Adjusting thickness of a film with (11-20) faces to reach a target ionisation energy for ZnGeN2 (P3m1)

Search over thickness of a film with (11-20) faces for ZnGeN2 (P3m1): the ionisation energy should come to 5.60 eV within 0.02 eV. Calculations: PBE, VASP 6.6.1. The available settings are 4.8, 6.4, 8 and 9.6 Å, and no runs can be made at other values.

First run at 6.4 Å: 5.38 eV. The value is below the target, and the direction is not yet known. Second run at 4.8 Å gives 5.61 eV. That lies close enough to the target of 5.60 eV, and the search stops here after two runs.